The electron affinity of CdCl2 (R-3m) depends on the number of layers. Using HSE06@PBE in GPAW 26.7.0, we search for the setting that brings it to 3.70 eV, within 0.02 eV. Before the present calculations, all structures were relaxed with PBE+D3(BJ). Runs are available at 1, 2, 3 and 5 layers and at no other settings.

The run at 3 layers serves as a starting point and gives 3.99 eV. Too high so far. To find out which way the value moves, we try 1 layer and obtain 3.70 eV. The result falls within the tolerance, and the search stops after two runs.